At which thickness of a film with (110) faces does the surface energy of Al (fcc) come to 1.396 J/m², to within 0.006 J/m²? Calculations with PBE+D3(BJ) in CP2K are used to find out. Settings other than 5.7, 7.1, 8.5 and 9.9 Å cannot be run.

Run 1 at 8.5 Å gives 1.456 J/m². The value lies above the target. To fix the direction, a further run at 5.7 Å is made. It gives 1.350 J/m². The target is bracketed by 5.7 Å and 8.5 Å. A run at 7.1 Å, which lies between the two, gives 1.397 J/m². The result is within the tolerance, so no further runs are needed. Total: three runs.